## A search for a given minimum optical phonon frequency among crystals of space group R3m

Using CP2K with LDA, candidates from 11 crystals of space group R3m are calculated one by one until the minimum optical phonon frequency matches 233 cm⁻¹ within 3 cm⁻¹.

For each candidate, the mean nearest-neighbour distance was obtained in earlier calculations. The values are collected here.

\begin{tabular}{lr}
\hline
candidate & mean nearest-neighbour distance (Å) \\
\hline
ScBiTe2S & 2.82 \\
Si7Sn3 & 2.43 \\
B5As2P3 & 1.96 \\
GeSnSeS & 2.69 \\
GePbAs2 & 2.48 \\
SnSb2Te2Se2 & 2.90 \\
SnBi2Te2Se2 & 2.95 \\
SnAs2Te2Se2 & 2.78 \\
AlSbTe2Se & 2.80 \\
CuBiTe2 & 2.67 \\
Al2O3 & 1.85 \\
\hline
\end{tabular}

Earlier results for crystals of space group R3m show that those with a larger mean nearest-neighbour distance mostly have a lower minimum optical phonon frequency, and this guides the choice. As a first candidate, GeSnSeS gives 70 cm⁻¹. That is too low, so the next candidate should have a smaller mean nearest-neighbour distance: B5As2P3, with 1.96 Å. It gives 109 cm⁻¹. With the value below the target, Al2O3 is chosen for its smaller mean nearest-neighbour distance of 1.85 Å. It yields 232 cm⁻¹. The search among the candidates therefore ends with this crystal, whose result lies within the tolerance.